# Biaxial strain in the plane normal to [001] as a handle on the pressure of KBr (rock salt)

Here's the question: at which biaxial strain in the plane normal to [001] does the pressure of KBr (rock salt) reach −0.48 GPa, to within 0.03 GPa? We answer it with PBE calculations in the unnamed code. Here the choice is fixed in advance: a run is possible at -3, -2.5, -2, -1.5, -0.5, +0.5, +1.5, +2, +2.5 and +3 % and at no other setting.

Starting with +1.5 %, the result is −0.30 GPa. With the value too high, and given that stretching a crystal lowers the pressure in it, the next setting to try is +2 %. It gives −0.39 GPa. A straight line through the last two runs hits the target at about +2.50 %. The nearest available setting is +2.5 %, and there we get −0.46 GPa. And that does it. At +2.5 % the value is −0.46 GPa, close enough to −0.48 GPa, and it took three runs.

Now lining up the runs in the order they were made gives the following table.

| strain (%) | pressure (GPa) |
|---|---|
| 1.5 | −0.30 |
| 2 | −0.39 |
| 2.5 | −0.46 |